## Finding the biaxial strain in the (0001) plane that sets the in-plane stress of GaMo2C (P6_3/mmc)

For GaMo2C (P6_3/mmc) we seek the biaxial strain in the (0001) plane that brings its in-plane stress to 2.3 GPa, allowing a tolerance of 0.5 GPa. The calculations are run with r2SCAN in VASP 6.6.1. The settings at which a run can be made are -2.4, -1.2, +1.2 and +2.4 %, and none besides.

The first run, at -1.2 %, gives -2.5 GPa.

It is known that more stretching needs more tensile stress. With the present result too low, that points us towards +2.4 %, and the calculation there gives 4.7 GPa.

A straight line through the last two runs reaches the target at about +1.2 %. The nearest available setting is +1.2 %, which gives 2.1 GPa.

The value is now close enough to 2.3 GPa, and no further runs are needed.

Below, the runs just described are set out in the order in which they were carried out.

```
strain (%)  in-plane stress (GPa)
-1.2                         -2.5
2.4                           4.7
1.2                           2.1
```